Here is how I searched 12 crystals of space group R-3m for a volume per atom of 9.1 Å³, within 0.8 Å³. The runs used PBEsol in VASP, one candidate at a time.

Here are the candidates with their known mean atomic masses:

| candidate | mean atomic mass (u) |
|---|---|
| Ni3Sn2O2 | 63.64 |
| Al2Fe3Mo3 | 63.67 |
| BaHgF4 | 68.99 |
| Mn2TeS | 67.38 |
| PtSn3S8 | 67.31 |
| SrPbTe2 | 137.50 |
| Ti2CN | 30.44 |
| Y2BiSb | 127.14 |
| CaPt4O8 | 72.95 |
| Hf2Al3Rh | 90.14 |
| Pd3Bi2O2 | 109.89 |
| CrWN2 | 65.96 |

I chose by mean atomic mass. In earlier results for crystals of space group R-3m, crystals with a higher mean atomic mass mostly have a larger volume per atom.

I started with PtSn3S8, which gave 22.5 Å³. Too high. Next was Ti2CN, with a lower mean atomic mass of 30.44 u. The result was 9.6 Å³. That matches 9.1 Å³ within the tolerance. This is the one. It took two runs.